Screening silver-doped crystals for a wanted change in volume per atom

Search over 14 silver-doped crystals for a change in volume per atom of −1.3 % within 0.1 %. Method: PBEsol in VASP 6.6.1, one candidate per run.

Distance to the site's neighbours for each candidate, from earlier calculations:

| candidate | crystal structure | defect | mean distance to neighbours (Å) |
|---|---|---|---|
| SrPdPtAs2 | Cmme | Ag-doped, cell of 30 atoms | 2.624 |
| MgZn2O3 | P3m1 | Ag-doped, cell of 36 atoms | 2.214 |
| CdSiAs2 | I-42d | Ag-doped, cell of 32 atoms | 2.548 |
| Be2GaCuSe4 | I-42m | Ag-doped, cell of 32 atoms | 2.521 |
| Na2Ta4O11 | R-3c | Ag-doped, cell of 34 atoms | 2.625 |
| LiMg7 | P-6m2 | Ag-doped, cell of 24 atoms | 3.056 |
| AlPtMo6 | Pm-3 | Ag-doped, cell of 32 atoms | 2.788 |
| MgZnCd4S6 | P3m1 | Ag-doped, cell of 48 atoms | 2.469 |
| SrYPb6 | Fm-3m | Ag-doped, cell of 32 atoms | 3.368 |
| KMgF3 | cubic perovskite | Ag-doped, cell of 35 atoms | 2.795 |
| Mg2Zn3CdO6 | P3m1 | Ag-doped, cell of 36 atoms | 2.237 |
| KI | rock salt | Ag-doped, cell of 32 atoms | 3.324 |
| Na2PdC2 | P-3m1 | Ag-doped, cell of 30 atoms | 1.997 |
| MgPbSe2 | R-3m | Ag-doped, cell of 28 atoms | 2.808 |

In earlier results for silver-doped crystals, distances to the site's neighbours and changes in volume per atom mostly move in opposite directions, a larger distance to the site's neighbours going with a smaller change in volume per atom. This guides the choice.

1. For Ag-doped MgZnCd4S6, tried first, the change in volume per atom comes out at −0.5 %.
2. Above the target, so a larger distance to the site's neighbours is needed: Ag-doped AlPtMo6, at 2.788 Å, gives 0.3 %.
3. Against the rule of thumb, Ag-doped AlPtMo6 lands further from the target. Distance to the site's neighbours alone does not decide, and the search goes on. To come down, the search turns to a larger distance to the site's neighbours: Ag-doped SrYPb6 (distance to the site's neighbours 3.368 Å) yields −1.3 %.

The result meets −1.3 % within the tolerance, and this crystal is the one looked for.